For GaSb (zinc blende), we searched for the share of Sb replaced by As yielding a transverse speed of sound of 2.55 km/s within 0.03 km/s, with each run calculated at the PBEsol level in VASP. Runs can be carried out only at 0, 25, 50, 75 and 100 %, with no intermediate settings.

Starting at 75 %, we obtain 2.69 km/s. The result lies above the target. Because the direction of change is not yet known, a second run at 25 % was performed, which gives 2.44 km/s. From a straight line through the last two points, the target should lie at roughly 47 %. The run at 50 %, the nearest setting available, yields 2.55 km/s. With this result inside the tolerance, the search stops, having taken three runs in total.

The following table gathers the complete set of runs from the preceding discussion, ordered as they were made.

| share replaced (%) | transverse speed of sound (km/s) |
|---|---|
| 75 | 2.69 |
| 25 | 2.44 |
| 50 | 2.55 |